Target maximum gap near the Fermi level of Li2PdO2 (Immm): scan over share of O replaced by N

The task was to find the share of O replaced by N at which the maximum gap near the Fermi level of Li2PdO2 (Immm) reached 0.796 eV, within 0.100 eV. This was answered with calculations using PBE in the unnamed code. Only the settings 0, 4.17, 6.25 and 10 % were accessible to the calculations.

We started at 6.25 %, which gave 0.516 eV. This came out too low, but one run alone did not show the direction, so a second run followed at 4.17 %, giving 0.592 eV. That moved toward the target without reaching it, and we continued to 0 %, which gave 1.169 eV. The results for 0 % and 4.17 % lay on opposite sides of 0.796 eV, and these two settings are next to each other in the list, so no further setting was left to try. Neither result was within the tolerance. The closest was 4.17 %, giving 0.592 eV, and a straight-line estimate between them came to about 2.7 %.